The task was to determine the pressure that brings the lattice parameter c of Ru (hcp) to 4.3469 Å within 0.0040 Å. I used GFN1-xTB in tblite 0.8.0 for this. Please keep in mind that the runs are restricted to 0, 4, 8, 12 and 16 GPa.

A first run at 12 GPa gave a value of 4.2847 Å. It is known that pressure usually shortens the lattice parameters. As the value was too low, the next run used 4 GPa, and the result was 4.3251 Å. Drawing a straight line through the last two results, one arrives at about -0.3 GPa. The closest setting available is 0 GPa, and it gave 4.3484 Å. With this result the target is met within the tolerance, after three runs.

I have collected all of these runs in the following table, in chronological order.

| pressure (GPa) | c (Å) |
|---|---|
| 12 | 4.2847 |
| 4 | 4.3251 |
| 0 | 4.3484 |